# Choosing the biaxial strain in the (100) plane that gives GaInSbP (Pmm2) a wanted minimum optical phonon frequency

The task is to find the biaxial strain in the (100) plane that gives GaInSbP (Pmm2) a minimum optical phonon frequency of 49 cm⁻¹. The result may differ from the target by 1 cm⁻¹. Each run uses PBE in VASP. The only settings that can be computed are -2.4, -1.2, 0, +1.2 and +2.4 %.

The first run is at 0 %. It gives 56 cm⁻¹. The value so far is too high. The direction of change is not yet known. A run at +1.2 % is made to find it. It gives 57 cm⁻¹.

That step led away from the target. The next setting, -1.2 %, lies on the other side. It yields 53 cm⁻¹. By a linear estimate, the target lies at about -3.6 %. We take the nearest available setting, -2.4 %. The result is 49 cm⁻¹. The result lies within the tolerance. The search took four runs in total.

The table below gives each run in turn. The sequence matches the order of the work.

```
strain (%)	min. optical phonon at Γ (cm⁻¹)
0	56
1.2	57
-1.2	53
-2.4	49
```